For Si (C2/m), we search for the biaxial strain in the (001) plane that gives a band gap of 0.17 eV within 0.01 eV, using PBE in the unnamed code. Runs exist only at the following settings: -0.8, 0, +0.8 and +1.6 %.

A first run at 0 % returns 0.28 eV. That is too high, and one run does not show which way to go, so a second run follows at -0.8 %. It gives 0.33 eV.

A straight line through the last two runs reaches the target at about +1.76 %. The nearest available setting is +1.6 %, which gives 0.17 eV. This lies within the tolerance, so the search stops.